Task: among 11 films that contain scandium, find one with an ionisation energy of 3.68 eV, within 0.10 eV. I compute one candidate at a time, using PBE in CP2K 2026.2. I start from the band gaps calculated earlier for each candidate.

| candidate | crystal structure | film | band gap (eV) |
|---|---|---|---|
| ScTlS2(11-20) | P6_3/mmc | 9.5 Å | 1.459 |
| Sc2SeC(11-20) | R3m | 7.6 Å | 0.983 |
| ScCuS2(11-20) | P3m1 | 9.3 Å | 1.089 |
| Y2ScAlN4(11-20) | R3m | 4.9 Å | 0.415 |
| Sc3AlN4(010) | C2/m | 4.7 Å | 0.444 |
| ScAlO3(001) | Pnma | 9.9 Å | 3.510 |
| Sc2AlInN4(11-20) | P3m1 | 8.7 Å | 1.437 |
| YSc2Al2N5(100) | C2/m | 9.2 Å | 0.225 |
| Sc2GaN3(010) | Immm | 4.5 Å | 1.366 |
| ScGaO3(100) | C2/m | 6.3 Å | 3.525 |
| ScAlN2(100) | C2/m | 6.6 Å | 1.248 |

Earlier results for films that contain scandium show that those with a larger band gap mostly have a higher ionisation energy. I use this to choose candidates.

Starting with ScAlN2(100): 4.08 eV. That is above the target. Next is Sc2SeC(11-20), with a smaller band gap of 0.983 eV. Result: 3.92 eV. A linear estimate gives a band gap of about 0.586 eV. Among the remaining candidates, Sc3AlN4(010) is closest with 0.444 eV. It gives 3.64 eV. This is the crystal I was looking for.